**Finding the share of Mg replaced by Zn that gives Mg2SeS (I-42d) the wanted band gap**

Question for this entry: at which share of Mg replaced by Zn does the band gap of Mg2SeS (I-42d) come to 2.52 eV (within 0.06 eV)? I answer it with PBEsol runs in the unnamed plane-wave code. Runs are possible at 0, 25, 50, 75 and 100 % and at no other setting.

I started at 0 % and got 2.82 eV. My starting point was already at the end of the range, and the result there was too high. That leaves only one direction to go, so the next run was 25 %, which gave 2.49 eV. 25 % gives 2.49 eV and meets the target of 2.52 eV. Total: two runs. I estimate by interpolation that exactly 2.52 eV lies at about 22.7 %.